To find the pressure at which Ca2SiO4 (I4/mmm) has a volume per atom of 11.04 Å³ (within 0.05 Å³), I ran rMS-RPBEl calculations in VASP. Only 0, 4, 8 and 16 GPa are available as settings for the runs.

A first calculation at 4 GPa returns 10.76 Å³. So far the value is too low. The next setting follows from the fact that pressure lowers the volume per atom, which points to 0 GPa. Its result is 11.03 Å³. That is within the tolerance, so the search stops here.